### Finding the biaxial strain in the (001) plane that gives Sr2RuSnO6 (I4/m) a chosen volume per atom

At which biaxial strain in the (001) plane does the volume per atom of Sr2RuSnO6 (I4/m) come to 11.86 Å³? The tolerance is 0.05 Å³. To answer this, I ran LDA calculations in VASP 6.6.1. Runs are possible only at the following settings: -3, -1.5, 0, +1.5 and +3 %.

The first calculation is at 0 %. The result is 12.32 Å³. So far the result is too high. Since stretching a crystal usually gives it more volume, the next setting should be -1.5 %. The run with -1.5 % gives 12.09 Å³. Following a straight line through the last two points, the target lies near -3.0 %. The next run is therefore at -3 %. It gives 11.87 Å³. The target of 11.86 Å³ is met within the tolerance. The search took three runs.